## Finding the strain along [11-20] under uniaxial stress at which W4Se7S (P3m1) reaches a given effective hole mass

At what strain along [11-20] under uniaxial stress does the effective hole mass of W4Se7S (P3m1) reach 1.00 mₑ, to within 0.01 mₑ? We answer this with calculations using PBE+D3(BJ) in GPAW. Only the settings -3, -2, -1 and 0 % are open to calculation, so the search proceeds over this list alone.

We begin at −3 % and obtain 1.08 mₑ. The first run sat at the very edge of the available settings, and its value came out too high. That leaves only one direction in which to move, so the next run uses −2 %. The result is 1.04 mₑ.

If the last two results are joined by a straight line, the target falls at about −1.0 %. We calculate at −1 %, the available setting nearest to it, and get 1.00 mₑ. Since this is close enough to the target of 1.00 mₑ, no further runs are needed.